Calculations with PBE in VASP 6.6.1 were used to establish at which biaxial strain in the (001) plane the volume per atom of GaAg6Bi (Pmm2) comes to 19.52 Å³, with a tolerance of 0.02 Å³. No settings other than -2.25, -1.5, -0.75 and 0 % are accessible in the calculations.

Starting at -1.5 % gave 19.59 Å³.

As the result is too high and stretching a crystal usually gives it more volume, the search was moved accordingly. With -2.25 %, 19.51 Å³ was obtained.

This lies within the tolerance, and the search was completed.

An exact value of 19.52 Å³ would be expected at approximately -2.156 %, by interpolation between the runs.